Our task is to find, among 11 crystals of space group Cmmm that contain oxygen, a crystal whose longitudinal speed of sound equals 5.73 km/s within 0.20 km/s. Calculations with MACE-MPA-0 in MACE are carried out for one candidate at a time. Earlier calculations provide the volume per atom for every candidate. These values are collected below.

```
candidate,volume per atom (Å³)
Na5In3O4,17.5
NaLiNb2O6,12.1
BaSrLi8B4O12,11.5
NbBiO4,14.7
ZrSi3O8,9.2
Sc2TaNbO8,12.2
Mg5ZnO6,9.7
TiSiGe2O8,9.5
TaAlO4,10.6
NaLaHf2O6,13.5
Bi2O5,17.9
```

For crystals of space group Cmmm that contain oxygen, earlier results indicate that the longitudinal speed of sound is mostly lower where the volume per atom is larger. The choice of candidate is guided accordingly.

The first calculation, for TaAlO4, yields a longitudinal speed of sound of 7.03 km/s. Too high a value calls for a larger volume per atom. The next candidate is Sc2TaNbO8, at 12.2 Å³, and it yields 7.28 km/s. The result for Sc2TaNbO8 has moved away from the target, contrary to the rule of thumb. Evidently the volume per atom is not all that determines the outcome. The search continues. Since the value is too high, the next candidate should have a larger volume per atom. We choose NbBiO4 (14.7 Å³), which gives 5.84 km/s. The value is within the tolerance of the target, and this crystal is the one sought.